## Screening crystals of space group P4/mmm for a target elastic constant C33

Out of 12 crystals of space group P4/mmm, I wanted one whose elastic constant C33 came to 164 GPa within 10 GPa. I ran MACE-MPA-0 calculations in MACE, one candidate after another.

The table below lists the volume per atom of each candidate, taken from earlier calculations.

```
candidate  volume per atom (Å³)
Fe4Co3Pt                   12.3
CuRu                       13.0
Sr2TiBiO6                  14.4
ZrNbCN                     11.8
BaSrGe2O6                  12.0
Cr2FeSnC                   12.1
TiVSi2                     15.0
CsSrI2Cl                   48.2
CaZrSO2                    17.7
MnCoNi6                    11.2
VAl                        14.3
BaSrBiSb5                  31.1
```

Among crystals of space group P4/mmm, earlier results showed volume per atom and elastic constant C33 mostly moving in opposite directions: a larger volume per atom usually meant a lower elastic constant C33. This guided the choice. My first pick was ZrNbCN, with a result of 484 GPa. Since the value was too high, I went for BaSrBiSb5, with a larger volume per atom of 31.1 Å³. It came out at 53 GPa. Too low, so I moved to a smaller volume per atom and tried TiVSi2, whose volume per atom is 15.0 Å³. The result was 289 GPa. Too high, so I moved to a larger volume per atom and tried CaZrSO2, whose volume per atom is 17.7 Å³. The result was 63 GPa. After four runs, I stopped the search with nothing found. The target was 164 GPa. The results and the search rule put the wanted volume per atom between 15.0 Å³ and 17.7 Å³, and no candidate left untried had a volume per atom there. The nearest we got was CaZrSO2, with 63 GPa.